For CdO (wurtzite), the thickness of a film with (11-20) faces that gives an electron affinity of 4.82 eV, within 0.03 eV, is sought here with PBEsol in Quantum ESPRESSO 7.5. The accessible settings are limited to 3.6, 5.4, 7.2 and 9.1 Å, and no intermediate values can be run.

The first run, at 9.1 Å, gives 5.36 eV. With the first run at the end of the available range and its result too high, all remaining candidates lie on one side. 7.2 Å is tried next and gives 5.29 eV.

Since the last step was too small, the next run goes further, to 5.4 Å, and gives 4.98 eV. The last step went the right way but not far enough, so the next run is at 3.6 Å, further on. It gives 4.81 eV. This is within the tolerance of the target, and the search ends.